At which strain along [010] under uniaxial stress does the transverse strain of Na2IrO3 (C2/m) reach 0.44 %, within 0.08 %? Calculations with SevenNet-0 in SevenNet 0.13.0 answer this. Each candidate setting must come from this list: -2.4, -1.2, +1.2 and +2.4 %.

The first run, at -2.4 %, gives 0.81 %.

The value so far is too high. Since a crystal that is stretched in one direction usually shrinks across it, the next run moves to -1.2 %, which gives 0.40 %.

This one is within the tolerance, and the search finishes.

Between the runs, an interpolation puts the exact target of 0.44 % at about -1.32 %.